Adjusting share of S replaced by Se to set the transverse speed of sound of CdS (rock salt)

For CdS (rock salt), the share of S replaced by Se giving a transverse speed of sound of 2.245 km/s, within 0.020 km/s, was sought. The runs used MACE-MPA-0 in MACE 0.3.16. Runs were available for 0, 25, 50, 75 and 100 %, and only for these.

A first run was made at 100 %. It gave 1.978 km/s.

The first run used a setting at one end of the range and gave a value that was too low. The search therefore moved to the only side left and tried 50 %, which gave 2.158 km/s.

A linear estimate from the last two runs put the target at about 26 %. The run was made at 25 %, the closest setting available, and gave 2.242 km/s.

This result, 2.242 km/s at 25 %, met the target, and the search stopped after three runs.

The table below lists each run described above, in chronological order.

| share replaced (%) | transverse speed of sound (km/s) |
|---|---|
| 100 | 1.978 |
| 50 | 2.158 |
| 25 | 2.242 |